Elastic constant C44 across crystals that contain scandium: looking for a match to the target

Which of 12 crystals that contain scandium has an elastic constant C44 of 95 GPa, within 2 GPa? The elastic constant C44 was calculated with SevenNet-0 in SevenNet 0.13.0, one candidate at a time. Previous calculations already provide the volume per atom for all candidates. They are collected in the table.

| candidate | structure | volume per atom (Å³) |
|---|---|---|
| Lu3Sc5Te | P-62m | 25.8 |
| ScAgS2 | P3m1 | 21.1 |
| MgSc4ZnN4F4 | F-43m | 13.5 |
| ScAg | CsCl type | 20.5 |
| Sc2GaInO6 | P-3m1 | 12.6 |
| Y2ScBiO6 | R3 | 14.7 |
| ScAlIn2O4 | P-3m1 | 13.8 |
| Sr2ScBiO6 | P4/mmm | 14.7 |
| ScAgF4 | R-3m | 13.7 |
| La2ScAlO6 | Fm-3m | 12.2 |
| ScNbFe4 | F-43m | 13.5 |
| ScAlO3 | R32 | 10.3 |

Earlier results for crystals that contain scandium show that those with a larger volume per atom mostly have a lower elastic constant C44. This guides the choice of the next candidate.

First in line is Lu3Sc5Te. Its elastic constant C44 is 11 GPa. Since the value is too low, the next candidate should have a smaller volume per atom. That is La2ScAlO6, at 12.2 Å³, and it yields 59 GPa. Below the target, so the search turns to a smaller volume per atom. For ScAlO3, with a volume per atom of 10.3 Å³, the result is 95 GPa. That settles it. This crystal is the one looked for, after three runs in total.